## Search over biaxial strain in the (001) plane for a target maximum atomic spin moment in MnCoNi6 (P4/mmm)

The task for MnCoNi6 (P4/mmm) is to find the biaxial strain in the (001) plane that brings its maximum atomic spin moment to 3.38 μB, within 0.01 μB, using PBE calculations in the unnamed plane-wave code. Of all possible settings, only 0, +1.5, +3 and +4.5 % can be used in a run.

At 0 %, the first calculation returns 3.30 μB. Undershoot on run one, taken at the limit of the settings. Moving inward to +3 %, the value is 3.36 μB. The target should fall at about +4.0 %, going by a straight line through the last two runs. +4.5 % is the nearest available choice and gives 3.38 μB. This meets the tolerance. Search finished.

For reference, here are the runs above in the sequence they were carried out.

```
strain (%)	max. spin moment of an atom (μB)
0	3.30
3	3.36
4.5	3.38
```